Using PBE+D3(BJ) in VASP 6.6.1, we calculate the defect formation energy of 11 tungsten vacancies, one at a time, until we find one at 5.943 eV within 0.200 eV.

Earlier calculations provide the outward shift of the neighbours of every candidate, as listed here.

| candidate | crystal structure | defect | mean outward shift of neighbours (Å) |
|---|---|---|---|
| W2SeS3 | P3m1 | W vacancy (site 2 of 4), cell of 35 atoms | 0.0 |
| W4TeSe7 | P3m1 | W vacancy (site 2 of 4), cell of 35 atoms | 0.0 |
| WTeS | P3m1 | W vacancy (site 1 of 4), cell of 35 atoms | -0.1 |
| W2Mo2Se3S5 | P3m1 | W vacancy (site 1 of 2), cell of 35 atoms | 0.0 |
| W3MoS8 | P-6m2 | W vacancy (site 1 of 2), cell of 47 atoms | 0.0 |
| W4Se5S3 | P3m1 | W vacancy (site 2 of 4), cell of 35 atoms | 0.0 |
| TaWS4 | P-6m2 | W vacancy, cell of 23 atoms | 0.0 |
| TaWSeS3 | P3m1 | W vacancy, cell of 23 atoms | 0.0 |
| ZrWS4 | P-6m2 | W vacancy, cell of 23 atoms | 0.1 |
| WMoP2Cl2 | P3m1 | W vacancy, cell of 23 atoms | -0.1 |
| TiWTe2S2 | P-6m2 | W vacancy, cell of 23 atoms | 0.0 |

For tungsten vacancies, earlier results point to a simple trend: the outward shift of the neighbours and the defect formation energy tend to rise together, so a larger outward shift of the neighbours mostly means a higher defect formation energy. That trend guides our choice.

Our first calculation is for the W vacancy in W4Se5S3, with a result of 5.294 eV. The result is below the target. We therefore move to a larger outward shift of the neighbours and try the W vacancy in ZrWS4 (0.1 Å), which gives 5.895 eV. This is the crystal we were looking for.